**Finding a target volume per atom among crystals of space group I4_1/amd**

Among 11 crystals of space group I4_1/amd, one with a volume per atom of 12.96 Å³, within 1.00 Å³, was sought. Each candidate was calculated in turn with PBE in the unnamed code.

The mean atomic mass was available for all candidates before the search and is shown in the following table.

| candidate | mean atomic mass (u) |
|---|---|
| Zn | 65.38 |
| Pt | 195.08 |
| Fe | 55.84 |
| NbP | 61.94 |
| Sr2Tl | 126.54 |
| AlH3 | 7.50 |
| Bi2Te | 181.85 |
| I | 126.90 |
| La2O | 97.94 |
| Y | 88.91 |
| Ba2Sr | 120.76 |

The choice of the next candidate was guided by earlier results for crystals of space group I4_1/amd: in these, a higher mean atomic mass was mostly found together with a larger volume per atom. Ba2Sr was taken as the first candidate. Its volume per atom was 61.94 Å³. Being too high, this pointed to a crystal with a lower mean atomic mass. The choice was Fe, with 55.84 u, and it gave 12.83 Å³. The search ended here, since this crystal was the one being looked for.